Among 11 crystals of space group P4mm that contain carbon, we want one whose elastic constant C11 comes to 442 GPa, within 10 GPa. Calculations run one candidate at a time with MACE-MPA-0 in MACE 0.3.16.

The table below lists the formation energy for each candidate, taken from earlier calculations.

```
candidate  formation energy (eV/atom)
TiNbCN                         -1.071
TiVCN                          -1.077
Hf3MoC2N2                      -1.090
YFeBC                          -0.232
ScCoBC                         -0.369
NaTi2AsC                       -0.394
ZrNb5CN5                       -1.024
Ta4CBr                         -0.093
LaB5C                          -0.486
TiMoCN                         -0.768
Nb3Mo3C4                       -0.279
```

In earlier results for crystals of space group P4mm that contain carbon, the ones whose formation energy is higher mostly have an elastic constant C11 that is lower, so the formation energy is a useful guide here.

The search begins with TiMoCN. Its elastic constant C11 is 524 GPa. Being too high, this points towards a higher formation energy. The candidate LaB5C, with a formation energy of -0.486 eV/atom, gives 442 GPa. So this is the one, and no further candidates need checking.